## Tuning the density of NbVN2 (P3m1) by varying the share of Nb replaced by Ta

I wanted to know at which share of Nb replaced by Ta the density of NbVN2 (P3m1) would come to 7.1 g/cm³, within 0.2 g/cm³. This was worked out with PBEsol calculations in VASP. Calculations could be done only for the settings 0, 33.3, 66.7 and 100 %, and no values between or beyond these were available.

I started at 0 %, which gave 6.1 g/cm³. The value from the first run was too low, and that run had been made at one end of the range of settings. This left only settings on one side, and of these 66.7 % was run next, giving 8.2 g/cm³. A linear estimate based on the last two runs gave about 32 %. The run at the nearest available setting, 33.3 %, gave 7.2 g/cm³. The result was within the tolerance, and the search ended here after three runs.